## Selection of a crystal with a target band gap from crystals of space group P6_3mc

From a set of 13 crystals of space group P6_3mc, a crystal with a band gap of 1.46 eV, allowing a deviation of 0.05 eV, is to be found. Each candidate is calculated individually in VASP 6.6.1 at the r2SCAN level. The crystal structures used here had been relaxed beforehand with PBE+D3(BJ). The candidates are listed below together with their mean atomic mass, which is known beforehand.

<table>
<tr><th>candidate</th><th>mean atomic mass (u)</th></tr>
<tr><td>NbPC2</td><td>36.98</td></tr>
<tr><td>MoSeS</td><td>68.99</td></tr>
<tr><td>HfSeS</td><td>96.51</td></tr>
<tr><td>ReSeS</td><td>99.08</td></tr>
<tr><td>BiTeF</td><td>118.53</td></tr>
<tr><td>WTeS</td><td>114.50</td></tr>
<tr><td>BiTeCl</td><td>124.01</td></tr>
<tr><td>MoTeS</td><td>85.20</td></tr>
<tr><td>ReTeS</td><td>115.29</td></tr>
<tr><td>MoTeSe</td><td>100.84</td></tr>
<tr><td>NbSbC2</td><td>59.67</td></tr>
<tr><td>SnSeS</td><td>76.58</td></tr>
<tr><td>WSeS</td><td>98.29</td></tr>
</table>

Candidates are selected using a trend found in earlier results for crystals of space group P6_3mc: those with a higher mean atomic mass mostly have a larger band gap.

As the first candidate, SnSeS is calculated, and its band gap comes out as 0.00 eV.

A higher mean atomic mass is sought in the next candidate because the last result lies below the target. This leads to BiTeCl, with 124.01 u, which gives 1.47 eV.

With this result inside the tolerance, the crystal is identified as the one sought, after two runs.